At which biaxial strain in the (10-10) plane does the density of GaN (wurtzite) come to 5.95 g/cm³, within 0.01 g/cm³? I tried to answer this with PBEsol calculations in the unnamed code. I could only run the calculations at 0, +1, +2 and +3 %, so the answer has to come from those settings.

The first calculation, at 0 %, comes out at 6.11 g/cm³. So far the value was too high. It is well established that stretching a crystal usually lowers its density, so the next setting to try was +1 %, and it gave 6.03 g/cm³.

A straight line through the last two runs reaches the target at about +2.0 %. The nearest setting available is +2 %, and it gives 5.95 g/cm³. That is close enough to the target of 5.95 g/cm³, so the search ends after three runs.